On the strain along [010] under uniaxial stress required for a given mean nearest-neighbour distance of TiPtSi2 (Pmmm)

The question considered here is which strain along [010] under uniaxial stress gives TiPtSi2 (Pmmm) a mean nearest-neighbour distance of 2.5826 Å, to within 0.0020 Å. It is answered with PBEsol calculations carried out in SIESTA. The set of settings at which calculations were possible is limited to -3, -2, -1 and 0 %.

At 0 %, the initial run yields 2.5937 Å.

The search has so far produced a value that is too high. As stretching a crystal usually moves its atoms apart, the next run is made at -1 %, which returns 2.5826 Å. This lies within the tolerance around the target of 2.5826 Å, and the search ends after two runs.